### In-plane stress of Mn2P2O7 (C2/m) tuned by biaxial strain in the (100) plane

Task: find the biaxial strain in the (100) plane at which the in-plane stress of Mn2P2O7 (C2/m) reached -2.164 GPa, within 0.200 GPa. Calculations were run with LDA in VASP. The runs were limited to -1, -0.5, +0.5 and +1 %. No other settings were possible.

First run at +1 %: 2.125 GPa. Since the value was too high and more stretching needs more tensile stress, the setting was moved to +0.5 %. That run gave 1.068 GPa. From a straight line through the last two points, the target lay at about -1.03 %. At -1 %, the nearest available setting, the result was -2.178 GPa. The search ended here, since the result was inside the tolerance. Total: three runs.